The question here concerns In6Sb2As3P (P3m1): what biaxial strain in the (0001) plane brings its strain normal to the plane to −1.343 %, give or take 0.200 %? Calculations with r2SCAN, carried out in the unnamed plane-wave code, provide the answer. Runs can be made at -2.4, -1.2, +1.2 and +2.4 %, but not at values in between or beyond these.

The search opens with a run at −1.2 %, and the result is 1.155 %. The result up to this point is too high. It is known that a crystal that is stretched in a plane usually gets thinner across it, so the setting has to be shifted accordingly, and with +2.4 % the calculation gives −2.635 %. A linear estimate from the last two runs places the target at roughly +1.2 %, so the next run is at the nearest available setting, +1.2 %. It gives −1.310 %. That is within the tolerance around the target of −1.343 %, which brings the search to an end.